To find where the mean nearest-neighbour distance of Li6Br3N (Fm-3m) comes to 2.079 Å, within 0.007 Å, we vary the pressure and calculate each setting with PBEsol in Quantum ESPRESSO. Each candidate setting must come from this list: 0, 4, 8, 12 and 16 GPa.

The first run, at 16 GPa, gives 2.031 Å. So far the result is too low, and physics points the way: pressure usually brings the atoms closer together. The search therefore tries 8 GPa and obtains 2.096 Å. With 8 GPa and 16 GPa on either side of the target, we choose 12 GPa between them and obtain 2.060 Å. Between 8 GPa and 12 GPa, which are adjacent settings, the result passes through 2.079 Å somewhere, but neither setting lands close enough. 8 GPa gets nearest, at 2.096 Å. A straight-line estimate places the crossing at about 9.9 GPa.